Among 13 films with (10-10) faces, one with an ionisation energy of 8.2 eV, to within 0.1 eV, is sought. Each candidate is calculated in turn with PBE0@PBE in GPAW. All calculations use crystal structures relaxed previously with PBEsol.

Earlier calculations provide the band gap of all candidates. They are listed here.

| candidate | crystal structure | film | band gap (eV) |
|---|---|---|---|
| ZnS(10-10) | wurtzite | 6.6 Å | 4.3 |
| Mg6Te5Se(10-10) | P-3m1 | 10.7 Å | 1.5 |
| NaS(10-10) | P-62m | 11.0 Å | 2.2 |
| Cd4Se3S(10-10) | – | 15 Å, S at the surface | 2.6 |
| YF3(10-10) | P-3m1 | 10.2 Å | 10.0 |
| SiC(10-10) | wurtzite | 8.0 Å, H-capped | 4.6 |
| GaN(10-10) | – | 8 Å, Ga at the surface | 3.6 |
| CdS(10-10) | wurtzite | 10.7 Å | 3.1 |
| BaCl2(10-10) | P-62m | 20.7 Å | 6.7 |
| KMgSb(10-10) | P6_3mc | 4.2 Å | 2.2 |
| GaSb(10-10) | – | 8 Å, Sb at the surface | 1.7 |
| InN(10-10) | – | 12 Å, In at the surface | 1.2 |
| MgZnO2(10-10) | R-3m | 5.2 Å | 3.0 |

Earlier results for films with (10-10) faces show that those with a larger band gap mostly have a higher ionisation energy. This trend guided the choice of candidates.

1. YF3(10-10) comes first and gives an ionisation energy of 11.1 eV.
2. The target lies below this value, so BaCl2(10-10), at a smaller band gap of 6.7 eV, is calculated next: 8.2 eV.

The crystal matches the target of 8.2 eV. The search ends after two runs.